To identify, among 11 crystals that contain titanium, a crystal with a density of states near the Fermi level of 1.005 states/eV per atom to within 0.030 states/eV per atom, LDA calculations in GPAW are carried out for one candidate after another. Previous calculations provide the mean nearest-neighbour distance for all of the candidates. These values are given below.

```
candidate  structure  mean nearest-neighbour distance (Å)
TiSi            Pnma                                2.450
Ti2Se3S         P3m1                                2.469
TiTa2NbC4       Cmmm                                2.179
Ti2TaAg3      P4/mmm                                2.746
TiAlNi2      Heusler                                2.498
TiTaGe2         Amm2                                2.676
TiTaAl6         Cmmm                                2.672
TiAgIrMo        Pmm2                                2.711
TiTa2N3        P-6m2                                2.166
TiZnPt2      Heusler                                2.650
TiB2          P6/mmm                                1.934
```

Which candidate to try is decided with reference to crystals that contain titanium, for which earlier work shows that a larger mean nearest-neighbour distance is mostly accompanied by a higher density of states near the Fermi level.

The first candidate is TiAgIrMo, whose density of states near the Fermi level comes out at 0.938 states/eV per atom. To raise the result, a candidate with a larger mean nearest-neighbour distance is needed, and Ti2TaAg3 (2.746 Å) is calculated next, giving 0.994 states/eV per atom. This crystal therefore meets the requirement, and the search is complete.